### Finding the share of Se replaced by S for a target density in Bi4TeSe5 (C2/m)

For Bi4TeSe5 (C2/m), the density depends on the share of Se replaced by S. This search finds the share of Se replaced by S that gives a density of 7.410 g/cm³, within 0.040 g/cm³. The calculations are done with PBE+D3(BJ) in VASP 6.6.1. Only the settings 0, 40, 60, 80 and 100 % are available for runs.

The first run is at 60 %. It gives 7.292 g/cm³. The result lies below the target. The direction of change is not yet known. The next run, at 80 %, gives 7.085 g/cm³.

A straight line through the last two runs reaches the target at about 49 %. The nearest available setting is 40 %. The run at 40 % gives 7.416 g/cm³. The target of 7.410 g/cm³ is reached within the tolerance. The search stops after three runs.